Which pressure gives Zr2Ni (I4/mcm) a lattice parameter a of 6.4208 Å, to within 0.0030 Å? This is determined by calculations with PBEsol in Quantum ESPRESSO 7.5. The available settings are 0, 1.5, 3 and 4.5 GPa, and runs at any other setting are not possible.

A first calculation at 3 GPa yields 6.3808 Å.
Pressure usually shortens the lattice parameters. With the value too low, 1.5 GPa is the next setting, and it yields 6.4013 Å.
The last two results, joined by a straight line, reach the target at about 0.1 GPa. At 0 GPa, the nearest available setting, the result is 6.4211 Å.
This is within the tolerance, and the search ends after three runs.